This part of the work searches over strain along [100] under uniaxial stress for ZrSi2O6 (C222) until its transverse strain matches 0.311 % to within 0.070 %, using rigid-ion Morse calculations in LAMMPS. The available settings are -2, -1, +1 and +2 %, and nothing in between can be run.

Starting from +2 %, we get -0.701 %.

Our current value is too low, and a crystal that is stretched in one direction usually shrinks across it. That tells us which side to search, so the next setting was -1 %, giving 0.352 %.

With 0.352 % at -1 %, the target of 0.311 % is met, and we stop there after two runs.